Among 13 crystals of space group P-3m1, one with a shear modulus of 48 GPa, within 7 GPa, is sought. Calculations with PET-OMat-S in UPET are run one candidate at a time. The formation energy of every candidate is known from earlier calculations. We list them below.

```
candidate,formation energy (eV/atom)
Ta2NbN3,-0.96
Zr2RuN3,-1.10
VCrAs2,-0.28
Hg2SnTe2Se,-0.12
Co3Ni2,0.00
Fe3Co4Ni2Ge3,-0.14
VMo3N4,-0.66
TlIr2Si2,0.02
Cu2AuSn3,-0.09
V3MoC2,-0.43
FeCo2Si6,-0.38
Cr2Co2SiGe,-0.22
In4CoCu7,0.09
```

Among crystals of space group P-3m1, a higher formation energy mostly goes with a lower shear modulus. This follows from earlier results and guides the search.

The first candidate is In4CoCu7. Its shear modulus comes out at 17 GPa. This is under the target. Next is Cu2AuSn3, with a lower formation energy of -0.09 eV/atom. The result is 25 GPa. By a linear estimate, the target needs a formation energy of about -0.61 eV/atom. Among the remaining crystals, VMo3N4 is closest at -0.66 eV/atom. Its result is 214 GPa. A straight line through the last two points suggests a formation energy of about -0.16 eV/atom. The candidate left that comes nearest is Fe3Co4Ni2Ge3, with -0.14 eV/atom. It gives 27 GPa. A straight line through the last two results puts the target at a formation energy of about -0.20 eV/atom. Of the candidates left, Cr2Co2SiGe comes nearest, with -0.22 eV/atom. It gives 59 GPa. The screening stops here with no hit. By the guiding rule and the data so far, the formation energy of the wanted crystal should lie between -0.22 eV/atom and -0.14 eV/atom. Among the untried candidates, none has a formation energy in this window. The closest value came from Cr2Co2SiGe: 59 GPa.